**Target elastic constant C44: a search over crystals of two elements**

Among 14 crystals of two elements, which reaches an elastic constant C44 of 46 GPa to within 3 GPa? Calculations with the chgnet package at the CHGNet 0.3.0 level, one crystal at a time, decide it. Below are the volumes per atom of the candidates, as found in earlier calculations.

| candidate | volume per atom (Å³) |
|---|---|
| YP (rock salt) | 22.87 |
| ZrN (rock salt) | 12.28 |
| YAs (rock salt) | 24.75 |
| HfPt (CsCl type) | 18.47 |
| NbB2 (P6/mmm) | 9.42 |
| AlRh (CsCl type) | 13.57 |
| YSb (rock salt) | 30.02 |
| CoSi2 (fluorite) | 12.86 |
| NbCo3 (Cu3Au type) | 12.18 |
| VFe (CsCl type) | 12.02 |
| ScGa (CsCl type) | 18.77 |
| LaN (rock salt) | 18.57 |
| ScN (rock salt) | 11.56 |
| NbGe2 (P6_222) | 16.54 |

Following earlier results for crystals of two elements, in which a larger volume per atom mostly came with a lower elastic constant C44, the choice is made accordingly.

1. The search begins with CoSi2, at 26 GPa.
2. Since the value is too low, we pick NbB2 with its smaller volume per atom (9.42 Å³) and obtain 70 GPa.
3. The last two results, joined by a straight line, suggest a volume per atom of roughly 11.30 Å³. The remaining candidate nearest to it, ScN at 11.56 Å³, yields 79 GPa.
4. ScN took the value further from the target despite its volume per atom, so the rule of thumb has limits here. We continue. Since the value is too high, we pick ZrN with its larger volume per atom (12.28 Å³) and obtain 45 GPa.

The target, 46 GPa, is met within tolerance, so the search ends with this crystal after four runs.